This section determines the biaxial strain in the (0001) plane required for ScAl2GaN4 (P3m1) to reach a volume per atom of 11.574 Å³ within 0.010 Å³. All runs were performed in VASP at the PBEsol level. The runs are restricted to the settings -1.5, -1, -0.5 and 0 %.

The first setting tested was 0 %, giving 11.604 Å³. As the result is too high and stretching a crystal usually gives it more volume, the search was moved accordingly. With -0.5 %, 11.532 Å³ was obtained. Neither -0.5 % nor 0 % gives a result within the tolerance of the target, although 11.574 Å³ lies between the two. No further settings are available between them. The best result is 11.604 Å³, obtained with 0 %, and the target corresponds to about -0.21 % on a straight line between the two results.